Which of the crystals of space group R3m that contain selenium has the required mean nearest-neighbour distance

Problem: find one of 11 crystals of space group R3m that contain selenium with a mean nearest-neighbour distance of 2.804 Å, allowing 0.020 Å. Calculations use PBEsol in Quantum ESPRESSO 7.5, one candidate at a time.

Known values of the mean atomic mass for the candidates are as follows.

```
candidate   mean atomic mass (u)
InAuSe2                   117.43
SnPb4TeSe4                139.10
CdHgTeSe                  129.89
HgPb3Te3Se                160.50
Zn3BeSeS3                  47.54
CdHgSeS                   106.01
LiSbSeO                    55.92
MgHg3Se2S2                106.02
Pb7Se3S4                  129.68
BaMgTeSe                   92.05
BePb3SeS3                 100.72
```

In earlier results for crystals of space group R3m that contain selenium, crystals with a higher mean atomic mass mostly have a larger mean nearest-neighbour distance. This rule, which applies to crystals of space group R3m that contain selenium, directs the search. The first run concerns LiSbSeO and gives 2.474 Å. The result falls short of the target. We therefore choose BePb3SeS3, whose mean atomic mass is higher (100.72 u), and obtain 2.523 Å. This is too low, so a crystal with a higher mean atomic mass is tried next: SnPb4TeSe4, whose mean atomic mass is 139.10 u. It gives 3.036 Å. Drawing a straight line through the last two points gives a target mean atomic mass of about 121.74 u. The candidate closest to this is InAuSe2, with 117.43 u. It yields 2.758 Å. From the last two results, a linear estimate gives a mean atomic mass of roughly 121.02 u. Among the candidates left, Pb7Se3S4 is nearest with 129.68 u. The result is 2.978 Å. Result: no crystal found. The target was 2.804 Å, and by the guiding rule the mean atomic mass of a suitable crystal should lie between 117.43 u and 129.68 u. None of the candidates not yet tried has mean atomic mass in this interval. The nearest value obtained was 2.758 Å, for InAuSe2.